Picking out one of the crystals that contain niobium by its maximum atomic spin moment

We're looking among 16 crystals that contain niobium for one with a maximum atomic spin moment of 0.45 μB, to within 0.10 μB. We work through them one by one, using r2SCAN in VASP 6.6.1. The geometries come from an earlier relaxation with PBE. Earlier calculations give us the density of states near the Fermi level for each candidate, listed here:

\begin{tabular}{lr}
\hline
candidate & DOS within 0.2 eV of the Fermi level (states/eV per atom) \\
\hline
NbRuPb2O6 (I4/m) & 0.32 \\
NbCrC2 (R-3m) & 0.39 \\
CaNbFePbO6 (F-43m) & 0.56 \\
Ba2NbFeO6 (Amm2) & 0.14 \\
Ti2NbPbO6 (R32) & 0.30 \\
Nb3CoAgMo3 (R3) & 0.95 \\
Ca2NbFeO6 (P4/mmm) & 0.13 \\
NaNb2FeO6 (P4/mmm) & 0.36 \\
Ca2NbFeO6 (Pmm2) & 0.10 \\
TiNbO4 (I-4m2) & 0.44 \\
NbVC2 (P-6m2) & 0.49 \\
NbFePb2O6 (P4/mmm) & 0.10 \\
TaNbCo4 (F-43m) & 0.73 \\
Ca2NbVO6 (P4/mmm) & 0.24 \\
Ba2NbRuO6 (P4/mmm) & 0.20 \\
Nb3Cr2N5 (C2/m) & 0.38 \\
\hline
\end{tabular}

In crystals that contain niobium, the trend from earlier results is that the maximum atomic spin moment is mostly smaller where the density of states near the Fermi level is higher. We'll let that guide the choice.

We begin with Ca2NbVO6 and get a maximum atomic spin moment of 1.61 μB.

Too high. Next is TiNbO4, whose density of states near the Fermi level is higher at 0.44 states/eV per atom, and it gives 0.51 μB.

This one meets the target of 0.45 μB within the tolerance, which makes it the crystal we were after.